# Finding a target entropy at 298 K in crystals that contain antimony

We search 10 crystals that contain antimony for one with an entropy at 298 K of 43.66 J/(K·mol of atoms), within 0.60 J/(K·mol of atoms). Each candidate is calculated separately with PET-OMAD-S in UPET. Here is the mean nearest-neighbour distance of each candidate, taken from earlier calculations.

| candidate | mean nearest-neighbour distance (Å) |
|---|---|
| Al2SbP (R3m) | 2.4465 |
| InNiSb (half-Heusler) | 2.6848 |
| Mg4Ag4Bi3Sb (P-43m) | 2.8377 |
| Ba2Mg4SbAs3 (Cm) | 2.8338 |
| AlIn2Sb3 (I-4m2) | 2.7466 |
| Nb3VFe4Sb4 (P-43m) | 2.5260 |
| Al2GaSb2As (I-4m2) | 2.5678 |
| In4SbN3 (P-43m) | 2.2940 |
| In2SbP (P3m1) | 2.6216 |
| GaIn3Sb4 (P-43m) | 2.7289 |

We use a trend from earlier results for crystals that contain antimony: where the mean nearest-neighbour distance is larger, the entropy at 298 K is mostly higher. For In4SbN3, the first candidate, the entropy at 298 K is 29.89 J/(K·mol of atoms). That falls short. A larger mean nearest-neighbour distance should help, so we take InNiSb with 2.6848 Å. It yields 39.45 J/(K·mol of atoms). Below target. Ba2Mg4SbAs3 has a larger mean nearest-neighbour distance, 2.8338 Å, and gives 36.37 J/(K·mol of atoms). Ba2Mg4SbAs3 goes the wrong way, against the rule of thumb. The mean nearest-neighbour distance alone does not decide the result. Since the result is too low, the next candidate has a larger mean nearest-neighbour distance: Mg4Ag4Bi3Sb, at 2.8377 Å, giving 43.40 J/(K·mol of atoms). This is the crystal we wanted. We stop here.